Adjustment of the density of ScAlBi2O6 (R3) by variation of biaxial strain in the (0001) plane

For ScAlBi2O6 (R3), the biaxial strain in the (0001) plane was sought at which the density equals 7.572 g/cm³ to within 0.020 g/cm³, using VASP with SCAN. Only the settings 0, +1, +2 and +3 % can be used for the runs.

The first setting tested was +2 %, giving 7.686 g/cm³. As the result is too high and stretching a crystal usually lowers its density, the search was moved accordingly. With +3 %, 7.565 g/cm³ was obtained.

This is within the tolerance of the target, and the search was ended after two runs. Interpolation between the runs indicates that exactly 7.572 g/cm³ would be reached at about +2.94 %.